### Search over thickness of a film with (110) faces for a chosen density of states near the Fermi level of MnAu2 (I4/mmm)

This entry records a search over thickness of a film with (110) faces for MnAu2 (I4/mmm). The target is a density of states near the Fermi level of 0.50 states/eV per atom, within 0.01 states/eV per atom, and each run is a PBEsol calculation in Quantum ESPRESSO. The available runs cover 4.7, 7.1, 9.4 and 11.8 Å and nothing in between.

The run at 4.7 Å comes out at 0.56 states/eV per atom. My first run used a setting at one end of the available range, and the value came out too high. That left only the settings on one side. I ran 9.4 Å next, and it gave 0.50 states/eV per atom. That is close enough, so no further runs were needed.